The question addressed is which of 8 elemental crystals reaches a Young's modulus of 242 GPa, within 10 GPa. The Young's modulus is obtained candidate by candidate from rev-vdW-DF2 calculations in VASP.

The candidates and their mean nearest-neighbour distance, as known from earlier calculations, are given in the table below.

| candidate | structure | mean nearest-neighbour distance (Å) |
|---|---|---|
| As | R-3m | 2.56 |
| Sn | diamond | 2.86 |
| W | bcc | 2.74 |
| Mn | bcc | 2.40 |
| Ni | fcc | 2.47 |
| C | R-3m | 1.42 |
| Be | hcp | 2.21 |
| Ag | fcc | 2.90 |

Earlier results for elemental crystals show that those with a larger mean nearest-neighbour distance mostly have a lower Young's modulus. This guides the choice of candidates. The first calculation, for C, gives 282 GPa. Since the result is too high, the search moves to a larger mean nearest-neighbour distance. The candidate Be, whose mean nearest-neighbour distance is 2.21 Å, gives 323 GPa. For Be the result departs from the target rather than approaching it. The mean nearest-neighbour distance therefore cannot be the sole guide, and further candidates are examined. As the result exceeds the target, the next candidate should have a larger mean nearest-neighbour distance. Ni, at 2.47 Å, is chosen and yields 247 GPa. It is thus the crystal that was sought, and the search ends here.